The aim is to find the share of O replaced by S at which the band gap of NaO (P-62m) reaches 0.77 eV within 0.05 eV. Each run uses PBEsol in Quantum ESPRESSO. Only the settings 0, 16.7, 66.7, 83.3 and 100 % are available for calculation.

Starting at 83.3 %, the result is 0.86 eV. The result is above the target. A second run at 66.7 % is needed to find the direction. It gives 1.05 eV. The last step went the wrong way. The next run is at 100 %, on the other side, and gives 0.74 eV. This result matches the target of 0.77 eV within the tolerance. The search ends here, after three runs. Interpolation between the runs puts exactly 0.77 eV at about 95.8 %.